## Which of the films that contain tantalum has the wanted electron affinity

The task is to pick from 8 films that contain tantalum the one whose electron affinity is 2.4 eV, to within 0.1 eV. Each candidate in turn is calculated with PBEsol, using SIESTA. Before these calculations, each structure was relaxed with PBE. The band gap of every candidate is known from earlier calculations. The table lists them.

| candidate | crystal structure | film | band gap (eV) |
|---|---|---|---|
| Sc2TaNbO8(010) | Cmmm | 10.4 Å | 1.84 |
| Ba2LaTaO6(010) | C2/m | 9.2 Å | 2.31 |
| TaNbO5(100) | Pmn2_1 | 5.8 Å | 2.14 |
| LiTaO3(0001) | R-3 | 14.5 Å | 4.40 |
| ScTaO4(001) | P2/c | 5.2 Å | 2.88 |
| Li2TaNbO6(11-20) | R-3 | 7.8 Å | 2.59 |
| Ta2O5(010) | Pmmn | 19.7 Å | 0.87 |
| YTaO4(010) | P2/c | 5.5 Å | 4.56 |

A guide for films that contain tantalum: when the band gap is larger, the electron affinity is mostly smaller. Earlier results show this.

We start with Ta2O5(010), which gives 4.6 eV. The value is too high. Next comes LiTaO3(0001), whose band gap is larger, at 4.40 eV. It gives 2.4 eV. This crystal fits. No further candidate is needed.